**Finding the share of Mg replaced by Zn that gives Mg3Al2N4 (C2/c) a set band gap**

Using VASP with PBEsol, we change the share of Mg replaced by Zn for Mg3Al2N4 (C2/c) until its band gap lies within 0.08 eV of 1.84 eV. No setting other than 0, 16.7, 50, 83.3 and 100 % can be run.

At 83.3 %, the first result is 1.36 eV. The value falls short of the target. To find the direction, a second run is made at 16.7 %. It gives 2.39 eV. A straight line through the last two runs reaches the target near 52 %. The nearest available setting is 50 %, which gives 1.88 eV. The result is close enough to 1.84 eV, and the search ends here.

The following table gives every run described above, listed in the order of execution.

```
share replaced (%)  band gap (eV)
83.3                         1.36
16.7                         2.39
50                           1.88
```